Finding the biaxial strain in the (0001) plane that gives Mo4Se5S3 (P3m1) a chosen minimum direct gap

Using SIESTA 5.4.2 with LDA, we search for the biaxial strain in the (0001) plane giving Mo4Se5S3 (P3m1) a minimum direct gap of 1.333 eV, within 0.020 eV. Structural relaxation was done separately, with PBE+D3(BJ). Any run has to use one of -1.6, -0.8, 0, +0.8 and +1.6 %.

First, at 0 %: 1.186 eV. Too low so far. To find the right direction, a second run at -0.8 % is made, giving 1.274 eV. Linearly, the last two runs point to about -1.34 %. Running at -1.6 %, the nearest available, yields 1.369 eV. Since 1.333 eV falls between the results for the neighbouring settings -1.6 % and -0.8 %, and neither is within the tolerance, the search stops here. The nearer result is that of -1.6 %, 1.369 eV. A straight line between the two reaches the target at roughly -1.30 %.